Finding the biaxial strain in the (100) plane that sets the density of MgCo2O4 (Pmmn)

Task: find the biaxial strain in the (100) plane at which MgCo2O4 (Pmmn) has a density of 5.18 g/cm³, within 0.01 g/cm³. The runs use PBE in the unnamed code. The available settings are -3.6, -2.4, -1.2 and 0 %, and no others.

We begin at -1.2 % and get 5.09 g/cm³. So far the value is too low. Since stretching a crystal usually lowers its density, we move to -2.4 %. The result is 5.18 g/cm³. This is within the tolerance. The search ends.